### Finding the share of La replaced by Y that gives LaLuO3 (Pnma) a chosen median optical transition energy

For LaLuO3 (Pnma), we search for the share of La replaced by Y that gives a median optical transition energy of 8.27 eV within 0.01 eV. The calculations use PBEsol in VASP 6.6.1. The available settings are 0, 50, 75 and 100 %, and no others.

The search begins at 100 %, where the result is 8.31 eV. A first result above the target at the outermost setting leaves only one direction open. The search therefore turns to 75 % and finds 8.27 eV. This is close enough to the target of 8.27 eV, which ends the search after two runs.